## Searching films with (110) faces that contain silicon for a target electron affinity

Goal: among 10 films with (110) faces that contain silicon, one with an electron affinity of 3.1 eV, within 0.1 eV. The electron affinity is calculated per candidate with HSE06@PBE in GPAW. These calculations start from structures relaxed with PBEsol. For each candidate the band gap is already known from previous calculations, as shown below.

<table>
<tr><th>candidate</th><th>crystal structure</th><th>film</th><th>band gap (eV)</th></tr>
<tr><td>MgSiN2(110)</td><td>I-42d</td><td>8.1 Å</td><td>3.838</td></tr>
<tr><td>Si4PN3O2(110)</td><td>–</td><td>9 Å, P at the surface</td><td>2.925</td></tr>
<tr><td>SiGe7(110)</td><td>C2/m</td><td>13.0 Å, H-capped</td><td>1.137</td></tr>
<tr><td>Si4SbN3O2(110)</td><td>–</td><td>9 Å, Sb at the surface</td><td>1.199</td></tr>
<tr><td>SnSiO4(110)</td><td>C222_1</td><td>10.2 Å</td><td>4.238</td></tr>
<tr><td>Cs2SiF6(110)</td><td>Fm-3m</td><td>6.3 Å</td><td>8.520</td></tr>
<tr><td>SiC(110)</td><td>zinc blende</td><td>7.7 Å, H-capped</td><td>3.028</td></tr>
<tr><td>Y2Si2O7(110)</td><td>C2/m</td><td>16.1 Å</td><td>5.984</td></tr>
<tr><td>Si3Ge(110)</td><td>Pmn2_1</td><td>10.4 Å, H-capped</td><td>1.949</td></tr>
<tr><td>Lu2Si2O7(110)</td><td>C2/m</td><td>5.3 Å</td><td>5.341</td></tr>
</table>

Earlier results for films with (110) faces that contain silicon show that those with a larger band gap mostly have a smaller electron affinity. This guides the choice of the next candidate. Starting with Cs2SiF6(110), we get 1.2 eV. Since the value is below the target, the next choice is SnSiO4(110), whose band gap is smaller at 4.238 eV. The result is 5.5 eV. The last two results, joined by a straight line, point to a band gap near 6.628 eV. Running Y2Si2O7(110), whose band gap of 5.984 eV is the nearest among those left, gives 1.7 eV. Drawing a straight line through the last two results gives a band gap of about 5.341 eV for the target. Next, then, is Lu2Si2O7(110) (5.341 eV), with 2.5 eV. This search ends after four runs with no match for the target of 3.1 eV. By the search rule, the band gap of the wanted crystal should lie between 4.238 eV and 5.341 eV. No candidate left on the list has a band gap there. The best result so far was that of Lu2Si2O7(110), at 2.5 eV.